Calculations with LDA in GPAW determine the thickness of a film with (100) faces at which the density of states near the Fermi level of WMoSi4 (Cmmm) comes to 0.46 states/eV per atom, within 0.01 states/eV per atom. The available settings are limited to 4.5, 6.7, 9 and 11.2 Å.

The first run, at 11.2 Å, gives 0.43 states/eV per atom. Run one, at the end of the available range, fell short of the target. This left settings on a single side only. The next choice was 6.7 Å, with a result of 0.63 states/eV per atom. The target lies between the results at 6.7 Å and 11.2 Å, so the next run is at 9 Å. It gives 0.46 states/eV per atom. The value is close enough to the target, so no further run is needed. The search took three runs.